## A search among films with (010) faces for a wanted ionisation energy

Calculations with LAK in VASP 6.6.1 are used to search 13 films with (010) faces. The target is an ionisation energy of 6.337 eV, with a tolerance of 0.100 eV. One candidate is calculated at a time. The geometries were not relaxed with the same method. They had been relaxed with r2SCAN in advance.

We begin with known results. Earlier calculations provide the band gap of each candidate, as listed below.

```json
[
  {"candidate": "Al2InBi2As(010)", "crystal structure": "Cm", "film": "8.9 Å", "band gap (eV)": 1.027},
  {"candidate": "MgZn2O3(010)", "crystal structure": "Imm2", "film": "19.4 Å", "band gap (eV)": 2.181},
  {"candidate": "AlAgO2(010)", "crystal structure": "Pna2_1", "film": "10.3 Å", "band gap (eV)": 1.249},
  {"candidate": "Al2GaSb3(010)", "crystal structure": "Imm2", "film": "19.6 Å", "band gap (eV)": 1.004},
  {"candidate": "CaCl2(010)", "crystal structure": "Pnnm", "film": "19.2 Å", "band gap (eV)": 5.890},
  {"candidate": "AlGa2Sb2As(010)", "crystal structure": "Imm2", "film": "8.6 Å", "band gap (eV)": 1.043},
  {"candidate": "B4PN3(010)", "crystal structure": "Cm", "film": "6.8 Å", "band gap (eV)": 1.841},
  {"candidate": "Cd2Pb3Se5(010)", "crystal structure": "C2/m", "film": "12.0 Å", "band gap (eV)": 1.509},
  {"candidate": "HgP4(010)", "crystal structure": "P2_1/c", "film": "15.6 Å", "band gap (eV)": 0.902},
  {"candidate": "BiSI(010)", "crystal structure": "Pnma", "film": "8.3 Å", "band gap (eV)": 2.498},
  {"candidate": "OsP2(010)", "crystal structure": "Pnnm", "film": "5.9 Å", "band gap (eV)": 0.517},
  {"candidate": "TiGeO4(010)", "crystal structure": "Cmmm", "film": "6.5 Å", "band gap (eV)": 2.374},
  {"candidate": "LiBO2(010)", "crystal structure": "P2_1/c", "film": "8.7 Å", "band gap (eV)": 5.886}
]
```

Earlier results suggest a rule that holds for films with (010) faces. Where the band gap is larger, the ionisation energy is mostly higher as well. We follow this rule in choosing candidates. The starting candidate is OsP2(010). The value obtained is 5.332 eV. The value is too low. A larger band gap is called for, so B4PN3(010) comes next (1.841 eV). The result is 5.916 eV. On a linear estimate, the target corresponds to a band gap of about 2.795 eV. The nearest remaining candidate is BiSI(010), with a band gap of 2.498 eV. It yields 6.309 eV. This crystal meets the requirement, and the search ends.